## Finding a crystal with a set net spin moment per atom among crystals of space group P3m1

Which of 10 crystals of space group P3m1 has a net spin moment per atom of 0.713 μB, within 0.050 μB? To answer this, the net spin moment per atom was calculated one candidate at a time using r2SCAN in VASP. The crystal structures used here had already been relaxed with PBE before these calculations were carried out.

From earlier calculations, the density of states near the Fermi level is available for every candidate, as shown in the following table.

| candidate | DOS within 0.2 eV of the Fermi level (states/eV per atom) |
|---|---|
| MnFe2Co7 | 0.77 |
| TiCrN2 | 0.55 |
| AlCoAg | 0.35 |
| CoRh | 1.07 |
| ZrTiNbO6 | 0.49 |
| CrWN2 | 0.29 |
| FeCo2Ni | 0.62 |
| FeCoPt | 0.83 |
| Fe2NiIr | 1.18 |
| InCoAu2Sb | 0.63 |

Earlier results for crystals of space group P3m1 show that those with a higher density of states near the Fermi level mostly also have a larger net spin moment per atom, and this trend was used to guide the choice of candidates.

Starting with AlCoAg, the net spin moment per atom comes out as 0.492 μB. The value is below the target, so the search moves to a candidate with a higher density of states near the Fermi level. This is ZrTiNbO6, whose density of states near the Fermi level is 0.49 states/eV per atom, and it gives 0.111 μB. Contrary to the rule of thumb, the result for ZrTiNbO6 went away from the target, showing that the density of states near the Fermi level is not all that counts, and so the search carries on. Since the result is too low, I chose a crystal with a higher density of states near the Fermi level next, namely MnFe2Co7 (0.77 states/eV per atom), and it gives 2.096 μB. The last two results give a straight line that reaches the target at a density of states near the Fermi level of roughly 0.57 states/eV per atom, and TiCrN2, whose density of states near the Fermi level of 0.55 states/eV per atom is nearest among those left, gives 0.694 μB. That is within the tolerance, which identifies this crystal as the one being searched for.